Finding the strain along [110] under uniaxial stress that gives PbTiO3 (P4mm) a chosen uniaxial stress

The question here is at which strain along [110] under uniaxial stress the uniaxial stress of PbTiO3 (P4mm) reaches 2.5 GPa, within 0.2 GPa. I answered it with PBE calculations in VASP. The set of possible settings is -1.5, -0.75, +0.75 and +1.5 %, and no others can be run.

The first run, at -0.75 %, gives -1.3 GPa. So far the result is too low. Since more stretching needs more tensile stress, the next setting should be +1.5 %. The run with +1.5 % gives 2.4 GPa. This is within the tolerance. The search is complete.